For Si2GeSnO8 (P2/m), the minimum direct gap depends on the strain along [010] under uniaxial stress. The aim is to find the setting that gives 2.015 eV within a tolerance of 0.010 eV, and PBE calculations in GPAW 26.7.0 are used for this. Calculations can be carried out at the following settings only: 0, +1, +2 and +3 %.

The search is begun at 0 %, where 2.148 eV is found. The value from the first run, made at a limiting setting, is too high. The search is thus confined to one side, and +1 % is tried next, giving 2.078 eV. From a linear estimate based on the last two results, the target should be reached near +1.9 %. The run is therefore made at +2 %, the closest setting available, and 2.009 eV is obtained. The result agrees with the target within the tolerance, so the search is stopped after three runs.

The table below lists the runs described above, in the order in which they were performed.

\begin{tabular}{lr}
\hline
strain (\%) & minimum direct gap (eV) \\
\hline
0 & 2.148 \\
1 & 2.078 \\
2 & 2.009 \\
\hline
\end{tabular}